**A screen of crystals of space group P-43m by density**

The goal was to find, among 11 crystals of space group P-43m, a crystal with a density of 2.929 g/cm³, give or take 0.200 g/cm³. Candidates were calculated one by one with PBEsol in VASP. For each candidate, the mean atomic mass was known beforehand:

```
candidate   mean atomic mass (u)
HgPb3Se4                     142
TiInF4                        40
LuY3Ni4Sb4                    97
Nb2Cd3Sb4                    112
Cu3Ag2Se4                     80
Nb2Cd3As4                     91
SiSn3C4                       54
HfTi3Se8                      79
Nb2Cd3P4                      72
Nb2Cd3Bi4                    151
Mg3SbAsP4                     44
```

For crystals of space group P-43m, earlier results suggested that a higher mean atomic mass usually meant a higher density, so the search followed that lead.

1. Nb2Cd3Bi4 was calculated first. Its density came to 8.195 g/cm³.
2. With the result too high, the next pick was TiInF4, whose mean atomic mass was lower at 40 u. It gave 3.014 g/cm³.

This crystal met the target, and the search ended there.